How the mean nearest-neighbour distance of BaSrHf2O6 (Imm2) depends on pressure

The target is a mean nearest-neighbour distance of 2.1216 Å for BaSrHf2O6 (Imm2), within 0.0070 Å. I varied the pressure and calculated each setting with PET-OMAD-S in UPET 0.3.1. Any run would have to use one of 0, 5, 10 and 20 GPa.

At 10 GPa, the first result is 2.1359 Å.

The current value is too high. The relevant fact here is that pressure usually brings the atoms closer together. Following it, the next setting is 20 GPa. That run gives 2.1025 Å.

So there is no setting that works. 2.1216 Å lies between what 10 GPa and 20 GPa give, and they are adjacent. Both results are outside the tolerance. Of the two, 10 GPa is closer at 2.1359 Å. A straight-line estimate gives about 14.3 GPa for the target.